We have 9 crystals of space group P6_3/mmc and want the one whose minimum direct gap is 1.800 eV, give or take 0.050 eV. Each candidate is calculated separately with GLLB-SC in GPAW. Before these calculations, the structures had been relaxed with a different method, PBE+D3(BJ).

For each candidate the mean atomic mass is already available:

| candidate | mean atomic mass (u) |
|---|---|
| InS | 73.44 |
| InSe | 96.90 |
| MoS2 | 53.36 |
| AlB2N3 | 15.10 |
| InTe | 121.21 |
| WO2 | 71.95 |
| MoSe2 | 84.63 |
| WS2 | 82.65 |
| WSe2 | 113.93 |

A rule of thumb from earlier work on crystals of space group P6_3/mmc: where the mean atomic mass is higher, the minimum direct gap is mostly smaller. This guides the choice here.

The first candidate is InTe, and its minimum direct gap comes out at 0.668 eV.

To bring the value up, the next candidate needs a lower mean atomic mass. That is MoSe2, with 84.63 u, which gives 1.780 eV.

So this crystal is the one, found after two runs.